The question: at which thickness of a film with (101) faces does the mean nearest-neighbour distance of BeO (P4_2/mnm) reach 1.5542 Å, within 0.0030 Å? Calculations with MACE-MPA-0 in MACE 0.3.16 answer it. Only the settings 4.6, 7, 9.3 and 11.6 Å are open to us.

The search starts at 4.6 Å, which gives 1.5295 Å. The search starts at the edge of the range of settings. That first value is already too low. So every remaining candidate lies on one side. Next comes 9.3 Å. The result is 1.5717 Å. The results at 4.6 Å and 9.3 Å bracket the target. We try 7 Å, which lies between them. The result is 1.5552 Å. This meets the target within the tolerance. The search took three runs.